Which of these 13 films with (010) faces has an ionisation energy of 7.9 eV, within 0.1 eV? We find out by calculating one candidate after another with PBEsol in GPAW. All structures were first relaxed with r2SCAN. The calculations here then started from them. Earlier calculations give the band gap for each candidate, as follows.

```
candidate         crystal structure    film  band gap (eV)
Na3BiO4(010)                   P2/c  13.4 Å          0.987
MgCdHgTe3(010)                 Imm2   9.2 Å          1.317
Al2Ga2AsP3(010)                  Cm   7.9 Å          1.256
AlIn2Sb3(010)                  Imm2  13.6 Å          0.797
BeCd4Te3Se2(010)                 Cm   8.6 Å          1.615
SiGeO4(010)                      Pc  21.2 Å          3.205
ZnWO4(010)                     P2/c  11.4 Å          2.837
HfTiO4(010)                P2_12_12   5.1 Å          2.856
GaInTeS2(010)                  Imm2   7.5 Å          1.891
ZrHfTi2O8(010)                 Imm2  10.1 Å          1.824
PbSO3(010)                   P2_1/m   5.3 Å          3.259
NaMoO3F(010)                 P2_1/m   3.7 Å          3.590
AlGaIn2P4(010)                   Cm  10.1 Å          1.052
```

For films with (010) faces, earlier results point one way: a larger band gap mostly comes with a higher ionisation energy. The choice of candidate follows this.

1. The first crystal calculated is HfTiO4(010). Result: 6.7 eV.
2. Since that is too low, we pick a crystal with a larger band gap, namely NaMoO3F(010) at 3.590 eV. It gives 7.9 eV.

That settles it. This crystal is the one looked for.